# Which of the crystals of space group Pnnm meets the shear modulus target

Among 13 crystals of space group Pnnm, one with a shear modulus of 161 GPa, within 6 GPa, is sought. Each candidate gets its own PBEsol calculation in GPAW.

Known mean nearest-neighbour distance of the candidates, taken from earlier calculations:

| candidate | mean nearest-neighbour distance (Å) |
|---|---|
| InTe | 2.91 |
| OsP2 | 2.28 |
| RuP2 | 2.27 |
| FeAs2 | 2.33 |
| InSe | 2.64 |
| RuAs2 | 2.43 |
| FeSe2 | 2.33 |
| OsSe2 | 2.44 |
| RuSe2 | 2.44 |
| OsAs2 | 2.44 |
| FeP2 | 2.22 |
| LiAuS2 | 2.45 |
| InS | 2.51 |

Guide for the choice: in earlier results for crystals of space group Pnnm, mean nearest-neighbour distance and shear modulus mostly move in opposite directions, a larger mean nearest-neighbour distance with a lower shear modulus.

The search begins with OsSe2, whose shear modulus is 99 GPa.

That is below the target, so the next candidate should have a smaller mean nearest-neighbour distance: FeP2, whose mean nearest-neighbour distance is 2.22 Å. It gives 164 GPa.

The search ends here, with this crystal as the answer.